Here is the search for a transverse speed of sound of 2.53 km/s, within 0.10 km/s, among 11 crystals of space group P2_1 that contain germanium. The transverse speed of sound was calculated for one candidate at a time, with SevenNet-0 in SevenNet. The table below gives the mean nearest-neighbour distance for each candidate, taken from earlier calculations.

```
candidate  mean nearest-neighbour distance (Å)
HfGeO4                                  1.7792
NiRuGe2                                 2.4080
Fe2SiGe                                 2.3321
Ru2SiGe                                 2.3859
Re2SiGe                                 2.4180
Co2SiGe                                 2.3407
SiGeN2O                                 1.7059
Mn2SiGe                                 2.3377
SiGeO4                                  1.6711
FeNiSiGe                                2.3526
Mg2SiGeN4                               1.8659
```

I chose candidates with one trend in mind: in earlier results for crystals of space group P2_1 that contain germanium, those with a larger mean nearest-neighbour distance tend to have a lower transverse speed of sound.

I started with Mg2SiGeN4, which came out at 4.72 km/s. With the result too high, I turned to Re2SiGe, which has a larger mean nearest-neighbour distance (2.4180 Å), and obtained 1.51 km/s. A straight line through the last two results puts the target at a mean nearest-neighbour distance of about 2.2426 Å. Of those left, Fe2SiGe comes nearest with 2.3321 Å, and it gave 2.56 km/s. So this is the crystal in question, and the search ended after three runs.